The question was at which strain along [010] under uniaxial stress the volume per atom of Si4GeC5 (Cm) came to 10.84 Å³, within 0.02 Å³. This was answered by PBE calculations in Quantum ESPRESSO. Runs were possible only at -1.5, 0, +1.5 and +3 %.

The first run, at -1.5 %, gave 10.71 Å³. Result too low. Because stretching a crystal usually gives it more volume, the search moved to 0 %, which returned 10.83 Å³. This result was close enough to the target of 10.84 Å³, within the tolerance, and the search was finished.